How the share of Sb replaced by P controls the lattice parameter b of YSb (rock salt)

Calculations with MACE-MPA-0 in MACE are used to find a share of Sb replaced by P for YSb (rock salt). At that setting, the lattice parameter b should equal 4.1190 Å within 0.0200 Å. Calculations are available only at the following settings: 0, 33.3, 66.7 and 100 %.

We begin at 100 %. The result is 4.0088 Å. The value from the first run is too low. That run used the outermost setting, so nothing lies further in that direction. We therefore turn to 33.3 %, and obtain 4.2222 Å.

A straight line through the two latest results suggests about 66 %. Since 66.7 % is the nearest setting, we run there. It gives 4.1102 Å. The target of 4.1190 Å is thus met. The search required three runs.

For reference, the runs are listed below in the order in which they were made.

| share replaced (%) | b (Å) |
|---|---|
| 100 | 4.0088 |
| 33.3 | 4.2222 |
| 66.7 | 4.1102 |